## The density of crystals of four elements: locating a crystal with a wanted value

The task is to find which of 13 crystals of four elements has a density of 5.52 g/cm³, within 0.10 g/cm³. For this, the density of one candidate after another is calculated with PET-MAD-S 1.6, using UPET. Before the search is started, the mean atomic mass is known for every candidate, as shown below.

```
candidate            mean atomic mass (u)
Zr2Si6Ge3C5 (P3m1)                   39.3
Sc4GaInN6 (C2/m)                     37.4
Ge2BiSb3Te8 (C222)                  124.3
In3AgSb2Te2 (P-4m2)                 118.9
GaInAsN (Pmc2_1)                     68.4
W8SiCN6 (Fmm2)                       99.7
Mg2MoAs2F (P-6m2)                    52.2
Ca2ZrHfTe6 (P2_1/c)                 111.5
AlGa3Sb3P (Cm)                       79.1
Mg2Zn2HF7 (Cm)                       26.1
Ga4BSb3As2 (R3m)                     80.5
InPbBiTe4 (I-4m2)                   148.8
In4AsP2N (R3m)                       76.3
```

Earlier results for crystals of four elements show that those with a higher mean atomic mass mostly have a higher density. This is used to guide the choice of the next candidate.

First, In4AsP2N is calculated, and a value of 5.37 g/cm³ is found. This result is too low, so a crystal with a higher mean atomic mass is chosen next: AlGa3Sb3P, whose mean atomic mass is 79.1 u. It gives 4.92 g/cm³. For AlGa3Sb3P, the result moved away from the target rather than towards it. It can be seen that mean atomic mass is not the only thing that matters. The search is therefore carried on. A higher mean atomic mass should bring the value up, so Ga4BSb3As2 is chosen, with 80.5 u. Its result is 5.52 g/cm³. With this crystal the target is reached, so no further candidates need to be calculated.